Calculations with LDA in GPAW show at which biaxial strain in the (0001) plane the minimum direct gap of BN (R3m) comes to 4.649 eV, within 0.010 eV. We can compute results at -1, 0, +1 and +2 %, and at no other setting.

At +1 %, the first run yields 4.532 eV. This value is too low. With only one run, the direction is open. A second run at +2 % gives 4.463 eV. Drawing a straight line through the last two results gives about -0.7 %. The run at -1 %, the nearest setting, yields 4.675 eV. The target falls between the values at -1 % and +1 %. A run at 0 %, in between, gives 4.604 eV. No setting meets the target of 4.649 eV. It falls between the results for -1 % and 0 %, which are neighbours. Both miss the tolerance. -1 % comes closest, at 4.675 eV. Linear interpolation places the target near -0.6 %.